## Locating the number of layers that yields a desired band gap for PtO2 (CdI2 type)

For PtO2 (CdI2 type), we vary the number of layers until the band gap matches 2.903 eV to within 0.020 eV, calculated with HSE06@PBE in GPAW. Prior relaxation of the structures used r2SCAN+D3(BJ). No setting other than 1, 2, 3 and 4 layers can be sampled.

The first run, at 3 layers, gives 2.956 eV. Too high, but a single point leaves the direction open, so a second run follows at 2 layers. It yields 3.046 eV. The wrong direction was taken, so the next run lies on the other side, at 4 layers. It gives 2.913 eV. After three runs, 4 layers satisfies the target with a value of 2.913 eV.